Which of 8 films that contain copper has an electron affinity of 3.58 eV, within 0.05 eV? The electron affinity is calculated with r2SCAN+SOC in the unnamed plane-wave code, one candidate at a time. The structures were not relaxed with the same method: that step was done earlier with r2SCAN. The table below lists the band gap for each candidate, taken from earlier calculations.

```
candidate,crystal structure,film,band gap (eV)
CuSiAsS(11-20),R3m,9.4 Å,0.43
Cu2SnTe3(100),Imm2,4.3 Å,0.47
Cu2SiTe3(100),Imm2,4.2 Å,0.88
CuGeAsSe(11-20),R3m,7.9 Å,0.37
CuPbAsO4(010),P-1,11.4 Å,2.10
Cu2GeS3(100),Imm2,3.7 Å,1.05
CuAsS(100),Pnma,5.6 Å,0.49
SrCuAs(11-20),P6_3/mmc,8.4 Å,0.78
```

We can be guided by a trend seen before in films that contain copper: those with a larger band gap mostly have a smaller electron affinity. Our first choice is Cu2SnTe3(100), which gives 4.19 eV. This is too high, so we turn to a crystal with a larger band gap: Cu2GeS3(100), with 1.05 eV. It gives 3.99 eV. Since the value is too high, we look for a larger band gap. CuPbAsO4(010), at 2.10 eV, gives 3.58 eV. We have found the crystal we were looking for, which ends the search.